Which pressure gives BiSbO4 (I4_1/a) the lattice parameter c we want?

For BiSbO4 (I4_1/a), which pressure gives a lattice parameter c of 11.46 Å, within 0.02 Å? I find out by running PET-OMat-S calculations in UPET. I can only run the calculations at 0, 2.5, 5 and 7.5 GPa, so the answer must be picked from these settings.

At 0 GPa, the first result is 11.59 Å. With the value too high, I look at what we know: pressure usually shortens the lattice parameters. This points me to 2.5 GPa, and that run gives 11.47 Å. That is close enough to 11.46 Å, and the search ends.